## Estimated Vickers hardness across crystals of space group R3m that contain phosphorus: search for a target value

This search goes through 8 crystals of space group R3m that contain phosphorus, calculating the estimated Vickers hardness of each in turn with PBEsol in VASP 6.6.1, until one reaches 8.04 GPa within 0.10 GPa.

Listed below is the bulk modulus for each candidate, taken from earlier calculations.

| candidate | bulk modulus (GPa) |
|---|---|
| Al3B2As3P2 | 91.8 |
| In5As3P2 | 59.5 |
| Ga2In3As3P2 | 64.4 |
| Al5Sb3P2 | 62.6 |
| In5Sb3P2 | 49.1 |
| Al4PN3 | 148.0 |
| AlGa4AsP4 | 82.2 |
| Ga5Sb3P2 | 60.6 |

Among crystals of space group R3m that contain phosphorus, earlier results show that a higher bulk modulus mostly goes with a higher estimated Vickers hardness, and the choice follows this.

The first candidate is In5Sb3P2, and its estimated Vickers hardness comes out as 3.39 GPa. That is too low, so a crystal with a higher bulk modulus is next: Al3B2As3P2, whose bulk modulus is 91.8 GPa. It gives 7.99 GPa. This crystal is the one sought, matching 8.04 GPa. The search ends after two runs.